## Setting the mean nearest-neighbour distance of Pd2Si (P-62m) by share of Si replaced by Ge

The aim is the share of Si replaced by Ge at which the mean nearest-neighbour distance of Pd2Si (P-62m) comes to 2.4570 Å, within 0.0030 Å. The runs use AM05 in VASP 6.6.1. Only the settings 0, 33.3, 66.7 and 100 % can be computed.

Run one, at 66.7 %: 2.4784 Å.

One run cannot show the direction for a value above the target. A run at 100 % is added and gives 2.5240 Å.

The change went the wrong way, so the next run is at 0 %, on the opposite side, yielding 2.4562 Å.

That result meets the target of 2.4570 Å within the tolerance. The search stops after three runs.

Exactly 2.4570 Å would follow at about 2.4 %, by interpolation between the runs.